Which of 9 crystals that contain scandium has a Young's modulus of 58.07 GPa within 6.00 GPa? To answer this, the Young's modulus was calculated candidate by candidate using revPBE in SIESTA.

The table below lists the volume per atom of each candidate as known from earlier calculations.

```
candidate                  volume per atom (Å³)
ScGaO3 (cubic perovskite)                  13.8
YSc2N3 (P-3m1)                             12.8
ScGaO3 (R32)                               11.3
ScInN2 (P-4m2)                             15.7
ScInN2 (P4/mmm)                            12.6
ScInO3 (cubic perovskite)                  13.7
ScAlAg2O4 (P-3m1)                          13.1
LaScO3 (cubic perovskite)                  13.8
ScInN2 (R-3m)                              12.6
```

For crystals that contain scandium, earlier results indicate that the Young's modulus tends to be lower when the volume per atom is larger. This was used to select the next candidate. The calculation for ScGaO3 (R32), taken first, yields 195.93 GPa. This is above the target, so a crystal with a larger volume per atom was chosen next: ScAlAg2O4, whose volume per atom is 13.1 Å³. It gives 110.90 GPa. Since the value exceeds the target, ScGaO3 (cubic perovskite) was taken next because of its larger volume per atom of 13.8 Å³. The result is 59.20 GPa. ScGaO3 (cubic perovskite) yields 59.20 GPa and thus reaches the target of 58.07 GPa after three runs.